Finding the share of W replaced by Mo that gives ZrHfW4 (F-43m) the wanted formation energy

The aim is to locate the share of W replaced by Mo for which ZrHfW4 (F-43m) has a formation energy of -0.2604 eV/atom, accurate to 0.0010 eV/atom, and SevenNet 0.13.0 calculations at the SevenNet-0 level serve this purpose. In practice this question can only be addressed at 0, 25, 50, 75 and 100 %, since these are the only settings at which runs are possible.

The first run, at 25 %, gives -0.2747 eV/atom. The result falls short of the target, but one run alone does not reveal which way to move, so a further calculation at 75 % follows and gives -0.2633 eV/atom.

Continuing in the same direction, the next run at 100 % returns -0.2580 eV/atom. The target of -0.2604 eV/atom falls between the results for 75 % and 100 %, two neighbouring settings, and since neither is within the tolerance, the search concluded without a match. The closest result is that of 100 %, at -0.2580 eV/atom, while a straight line between the two points meets the target at about 89 %.